**Finding the pressure at which TiFe (CsCl type) reaches a target lattice parameter a**

The task is to bring the lattice parameter a of TiFe (CsCl type) to 2.949 Å, within 0.002 Å, by changing the pressure. Each run is a MACE-MPA-0 calculation in MACE 0.3.16. The choice is limited to 0, 2, 4 and 8 GPa. A run at a setting in between is not possible.

Our first calculation is at 8 GPa. It yields 2.914 Å. The last run gives a value that is too low. The next setting follows from the fact that pressure usually shortens the lattice parameters. It is 4 GPa, and it gives 2.934 Å.

The step helped, but too little. A run further on, at 2 GPa, gives 2.944 Å. Still not there. We continue in the same direction to 0 GPa, which gives 2.955 Å. We end with the pair 0 GPa and 2 GPa. They are neighbours, and their results lie on either side of 2.949 Å. Neither is within the tolerance. The closer one is 2 GPa, at 2.944 Å. Along a straight line between the two results, the target would be reached at about 1.1 GPa.